# Matching a target mean nearest-neighbour distance in TaNbB2 (Amm2) through the thickness of a film with (010) faces

Here the goal is a mean nearest-neighbour distance of 2.084 Å for TaNbB2 (Amm2), within 0.001 Å, and the setting to vary is thickness of a film with (010) faces. All runs use PET-OMAD-S in UPET. As for the grid, it covers 4.9, 6.5, 8.2 and 9.8 Å and nothing in between, since no other settings could be run.

A first run at 6.5 Å yields 2.071 Å. Since the value is too low and a single point gives no direction, I tried 4.9 Å next, which gives 2.063 Å. On the other side, at 9.8 Å, the result is 2.093 Å. Since 6.5 Å and 9.8 Å bracket the target, I tried 8.2 Å, which lies between them, and got 2.084 Å. With that, the target is met within tolerance and no further runs are needed.

All runs in one place, in the order they were done:

```
thickness (Å)  mean nearest-neighbour distance (Å)
6.5                                          2.071
4.9                                          2.063
9.8                                          2.093
8.2                                          2.084
```